For Co3NiSi4 (R3), the biaxial strain in the (0001) plane giving a volume per atom of 10.99 Å³ within 0.04 Å³ is searched for, using WC as implemented in SIESTA. The settings considered here are restricted to -3, -1.5, 0, +1.5 and +3 %.

The first run, at 0 %, yields 10.77 Å³. It is known that stretching a crystal usually gives it more volume. With the current value too low, the calculation was therefore repeated at +1.5 %, which yielded 10.97 Å³. The result is therefore sufficiently close to the target of 10.99 Å³, and no further runs were needed.